Calculations with PET-OMat-S, performed in UPET 0.3.1, are used to find the biaxial strain in the (0001) plane at which Mg2ZnO3 (P-3m1) has a density of 4.735 g/cm³, allowing a deviation of 0.009 g/cm³. Calculations are available only at the settings -2.4, -1.6, -0.8 and 0 %.

At 0 %, the first calculation yields 4.560 g/cm³.
At this stage the value was too low. It is known that stretching a crystal usually lowers its density. The search therefore turned to -1.6 %, and the result was 4.673 g/cm³.
A straight line through the last two runs reaches the target at about -2.48 %. The nearest available setting is -2.4 %, which gives 4.731 g/cm³.
The result at -2.4 %, 4.731 g/cm³, agrees with 4.735 g/cm³ within the tolerance, and the search stops after three runs.